### The pressure at which MgGeN2 (P3m1) reaches a target density

For MgGeN2 (P3m1), we search for the pressure that gives a density of 4.337 g/cm³ within 0.010 g/cm³. The calculations use PET-OMat-S in UPET. The available settings are 0, 2, 4, 6 and 8 GPa, and no others.

We start at 0 GPa and obtain 4.205 g/cm³.

The current result is too low. It is known that pressure raises the density. The search accordingly steps to 4 GPa, where the value becomes 4.334 g/cm³.

The value falls within the tolerance, and the search concludes here.